### Screening of crystals of space group I4/mmm by onset of strong absorption

Which of 9 crystals of space group I4/mmm has an onset of strong absorption of 5.33 eV, within 0.10 eV? The onset of strong absorption is calculated for one candidate at a time, with r2SCAN in VASP 6.6.1.

Values of the band gap from earlier calculations are given below for all candidates.

\begin{tabular}{lr}
\hline
candidate & band gap (eV) \\
\hline
Ta2PbBi2O9 & 2.2 \\
Ca2GeO4 & 3.9 \\
Pb3Te2Se & 0.7 \\
MgSn2SeS2 & 0.7 \\
Ba2SnO4 & 3.4 \\
MgPb2SeS2 & 1.4 \\
MgGe2SeS2 & 0.7 \\
CaTa2Bi2O9 & 2.6 \\
Ti3Bi4O12 & 2.0 \\
\hline
\end{tabular}

Among crystals of space group I4/mmm, a larger band gap has mostly been found together with a higher onset of strong absorption in earlier results, and the selection was guided accordingly. The calculation for the first candidate, MgPb2SeS2, yields 2.37 eV. A crystal with a larger band gap is required, as the last value is too low. Ca2GeO4, whose band gap is 3.9 eV, yields 5.36 eV. The target of 5.33 eV is matched within the tolerance by this crystal, and the search was closed after two runs.